What we set out to find was the pressure that brought the elastic constant C11 of Na2Se (antifluorite) to 54.95 GPa within 0.40 GPa, using PBEsol calculations in Quantum ESPRESSO 7.5. Only the settings 0, 0.5, 1 and 2 GPa are admissible for the calculations.

To begin with we ran at 0 GPa, and the result was 46.47 GPa. That first run, at the outermost setting, gave a value that was too low. Nothing lay past it, so we went the other way to 0.5 GPa, and the result was 48.63 GPa. Joining the last two results with a straight line pointed to about 1.96 GPa for the target. The run at 2 GPa, the nearest available setting, gave 54.91 GPa. So we had hit the target within the tolerance and stopped.

The table below lists every run described above, in the order they were made.

```
pressure (GPa)	C11 (GPa)
0	46.47
0.5	48.63
2	54.91
```